**Share of Al replaced by Ga required for a given lattice parameter a in AlF3 (ReO3 type)**

Calculations with PBEsol in VASP 6.6.1 locate the share of Al replaced by Ga that brings the lattice parameter a of AlF3 (ReO3 type) to 3.72 Å, within 0.01 Å. The computed data cover only the settings 0, 33.3, 66.7 and 100 %.

The first run, at 0 %, gives 3.61 Å. The next run uses 66.7 % and gives 3.72 Å. It lies on the only remaining side, because the first run, at an extreme setting, was too low. The result matches the target of 3.72 Å within the tolerance, so the search ends after two runs.